Identifying a crystal with a specified effective electron mass among crystals of space group P3m1

Calculations with r2SCAN in VASP were used to find which of 11 crystals of space group P3m1 has an effective electron mass of 0.182 mₑ, within 0.010 mₑ. We calculated one candidate at a time.

For each candidate, the minimum direct gap has been calculated previously. The values are collected below.

\begin{tabular}{lr}
\hline
candidate & minimum direct gap (eV) \\
\hline
La2YSc3O9 & 3.59 \\
YInAsN & 1.27 \\
Mg4SiSnO8 & 3.69 \\
Zn5HgS6 & 1.40 \\
Zn5Cd3S8 & 1.71 \\
AlGa3P4 & 1.89 \\
Al5In3Sb8 & 0.67 \\
Zr2HfPb3O9 & 3.53 \\
ZnCd2SeS2 & 1.12 \\
Al3AsP2 & 2.91 \\
ZnPbS2 & 1.83 \\
\hline
\end{tabular}

The search is guided by a trend seen in earlier results for crystals of space group P3m1. In these, a larger minimum direct gap is mostly accompanied by a larger effective electron mass.

The first candidate was Zn5HgS6, with an effective electron mass of 0.200 mₑ. Since the value was above the target, we chose a crystal with a smaller minimum direct gap. The choice was YInAsN, at 1.27 eV, which gave 0.185 mₑ. It is therefore the crystal that was looked for. The search required two runs.